Searching over the pressure for a chosen elastic constant C33 of BN (P-6m2)

To find the pressure at which the elastic constant C33 of BN (P-6m2) comes to 51.59 GPa (within 3.00 GPa), I ran rev-vdW-DF2 calculations in Quantum ESPRESSO. Settings other than 0, 1.5, 3 and 6 GPa could not be run, so only those values are covered.

A first run at 0 GPa yields 34.91 GPa. With the first run at the end of the range already too low, the search could only move one way. Running 1.5 GPa gave 50.75 GPa. That is within tolerance of the target, so the search stops here.